Find the share of Ge replaced by Sn for which the lattice parameter b of SiGe3O8 (C2/m) is 5.9481 Å, to within 0.0300 Å. The lattice parameter b comes from PBEsol calculations in the unnamed plane-wave code. The available settings are 0, 33.3, 66.7 and 100 %. There are no runs at any other setting.

The first run is at 0 % and gives 5.6693 Å. Too low at an extreme setting means the search can only move one way. The next run uses 66.7 % and returns 6.0226 Å. The target is bracketed by 0 % and 66.7 %. The run at 33.3 %, between them, gives 5.8541 Å. 33.3 % and 66.7 % are neighbouring settings, and the target of 5.9481 Å lies between their results. Neither result is within the tolerance, so no setting qualifies. The closest is 66.7 %, at 6.0226 Å. A straight line between the two results reaches 5.9481 Å at about 52 %.